The aim of this part of the work was to locate the pressure for which the lattice parameter c of HfV4C3 (P6_3/mmc) equals 23.5852 Å within a tolerance of 0.0100 Å. The calculations were carried out with r2SCAN in VASP 6.6.1. Since runs are possible only at 0, 2.5, 5 and 7.5 GPa, the answer is restricted to these values.

The first calculation, at 0 GPa, gives 23.8599 Å. It is known that pressure usually shortens the lattice parameters. As the current result was too high, this pointed to 5 GPa as the next setting, and the run there gave 23.6690 Å.

A straight line through the last two results reaches the target at about 7.2 GPa. The nearest available setting is 7.5 GPa, which gives 23.5840 Å. This value lies within the tolerance, so the search was complete after three runs.